At which pressure does the mean nearest-neighbour distance of Ti2AlC (P6_3/mmc) reach 2.247 Å, within 0.003 Å? Calculations with PBEsol in GPAW are used to answer this question. Within this study, a crystal can be computed at 0, 5, 10 and 15 GPa only.

An initial run is made at 0 GPa, and it gives 2.286 Å. It is well established that pressure usually brings the atoms closer together. As the current result was too high, the setting 5 GPa was the sensible next choice, and it returned 2.265 Å. A straight line through the last two runs reaches the target at about 9.3 GPa. The nearest available setting is 10 GPa, which gives 2.246 Å. With this result inside the tolerance, the search is complete after three runs.